# Search over biaxial strain in the (0001) plane for a chosen band gap of ScGe2SbTe5 (P3m1)

For ScGe2SbTe5 (P3m1) we search for the biaxial strain in the (0001) plane that gives a band gap of 3.838 eV within 0.003 eV. Each run is an M11 calculation in VASP. We did not relax the structures again here. They come from an earlier relaxation with r2SCAN+rVV10. Calculations can be done at -2, -1, 0 and +1 %, and at no other setting.

Starting point: 0 %, which gives 3.833 eV.

Too low, but one point says nothing about the direction. A second run at +1 % gives 3.840 eV. That meets the target of 3.838 eV within the tolerance, so no further runs are needed.